For TiN (rock salt), we look for the pressure that brings the lattice parameter a to 4.225 Å, allowing a deviation of 0.001 Å, and we do so by running r2SCAN calculations in the unnamed code. The only settings at which we can run the calculation are 0, 1.5, 3, 4.5 and 6 GPa.

We begin at 6 GPa, where the calculation yields 4.205 Å. To correct a value that is too low, we use the fact that pressure usually shortens the lattice parameters. It points to 3 GPa as the next setting, for which we find 4.218 Å.

The straight line through the two most recent runs crosses the target at about 1.4 GPa. Taking the closest available setting, 1.5 GPa, we find 4.225 Å. This meets the target of 4.225 Å within the tolerance, which brings the search to an end.

For reference, the runs discussed above are gathered in the following table in the order in which they were made.

```
pressure (GPa)  a (Å)
6               4.205
3               4.218
1.5             4.225
```